Finding the share of Pd replaced by Cu that gives Pd (fcc) a chosen volume per atom

At what share of Pd replaced by Cu does the volume per atom of Pd (fcc) reach 14.706 Å³, to within 0.100 Å³? We answer this with calculations using MEAM in LAMMPS. Only the settings 0, 25, 50, 75 and 100 % are open to calculation, and no values in between can be tried.

The first run, at 75 %, gives 12.047 Å³. Too low, then. One point says nothing about direction, so we add a run at 50 % and obtain 12.705 Å³. The last step went the right way but not far enough, so we go on to 25 %. This gives 13.798 Å³. The last two points, joined by a straight line, reach the target at about 4 %. At 0 %, the nearest setting, the result is 14.706 Å³. That is close enough to the target of 14.706 Å³, so we stop.